The aim was to identify, among 11 crystals that contain nitrogen, a crystal whose shear modulus equals 184.6 GPa to within 6.0 GPa. Calculations at the GFN1-xTB level were run with tblite 0.8.0 for one candidate at a time. The volume per atom of each candidate is known from earlier calculations and is listed below.

| candidate | structure | volume per atom (Å³) |
|---|---|---|
| ZrTi5N6 | C2/m | 9.266 |
| V4CN3 | Pmmm | 8.417 |
| Ti8C3N | C222 | 12.622 |
| GaIn3AsN3 | Cm | 18.012 |
| Ga3SbN4 | Pm | 13.295 |
| B6AsN5 | P31m | 7.061 |
| HfTi5C2N2 | C2 | 11.722 |
| HfSi4PbN8 | P1 | 12.082 |
| Si4GePbN8 | F-43m | 10.136 |
| B2PN | Pmn2_1 | 8.813 |
| B8P7N | P3m1 | 11.122 |

The selection is guided by earlier results for crystals that contain nitrogen, in which a larger volume per atom mostly went with a lower shear modulus. A first calculation for B8P7N gave 147.3 GPa. The value falls short of the target. Accordingly, Si4GePbN8, whose volume per atom is smaller at 10.136 Å³, was calculated next and yielded 133.9 GPa. For Si4GePbN8, the deviation from the target increased, in contradiction to the rule of thumb. Factors other than the volume per atom must contribute, and further candidates were considered. A result below the target was obtained, so B2PN was selected, having a smaller volume per atom of 8.813 Å³. The calculation gave 187.8 GPa. The target of 184.6 GPa is thus met within the tolerance, and the search is concluded after three runs.